This search finds the biaxial strain in the (111) plane that gives ZrCu (CsCl type) a Fermi velocity of 3.08 ×10⁵ m/s, within 0.01 ×10⁵ m/s. Each run is a PBEsol calculation in Quantum ESPRESSO. Only the settings -1, 0, +1 and +2 % can be computed.

Starting at 0 %, the value is 3.06 ×10⁵ m/s. This is too low, and a single run does not show which way to go. A second run at +2 % gives 2.96 ×10⁵ m/s. Wrong direction. The run at -1 %, on the other side, gives 3.08 ×10⁵ m/s. The value falls within the tolerance, and no further runs are needed.